Search over pressure for a target maximum zone-centre phonon frequency without LO shift of NiAu3 (Cu3Au type)

The aim is a maximum zone-centre phonon frequency without LO shift of 193 cm⁻¹ for NiAu3 (Cu3Au type), within 1 cm⁻¹, and the pressure needed for it is determined by calculation (PBEsol, GPAW). Only the settings 0, 2, 4, 6 and 8 GPa are available for the runs.

A first run was made at 8 GPa, giving 197 cm⁻¹. The first run used an extreme setting and gave too high a value. The search can therefore proceed in one direction only, and 4 GPa is selected next. The result is 188 cm⁻¹. A linear estimate from the last two runs places the target near 6.2 GPa. The closest available setting is 6 GPa, where 193 cm⁻¹ was obtained. The value is accepted, since it falls within the tolerance of the target. The search ends after three runs.